# Which biaxial strain in the (0001) plane brings Ru6WMo (P-6m2) to the desired density

The task was to determine the biaxial strain in the (0001) plane that brings the density of Ru6WMo (P-6m2) to 13.45 g/cm³ within 0.04 g/cm³. I used PBEsol in VASP for this. The calculations can only be carried out at -2, -1, 0, +1 and +2 %, so the answer is limited to these settings.

The first run, at 0 %, gave 13.30 g/cm³. It is known that stretching a crystal usually lowers its density. As the value was too low, the next run used −1 %, and the result was 13.48 g/cm³. With this result the target is met within the tolerance, after two runs.